To find the biaxial strain in the (0001) plane at which the mean nearest-neighbour distance of GeSiC2 (R3m) comes to 1.7836 Å, give or take 0.0010 Å, I did a series of optB88-vdW runs in VASP. The only settings available for runs are 0, +1, +2 and +3 %.

I began with +2 % and got 1.7998 Å. The result so far is too high. Since stretching a crystal usually moves its atoms apart, I moved to +1 %, which gives 1.7917 Å.

From a linear estimate over the last two runs, the target should be near 0.0 %. The nearest setting I can use is 0 %: 1.7833 Å. That is close enough to 1.7836 Å, so I ended the search here.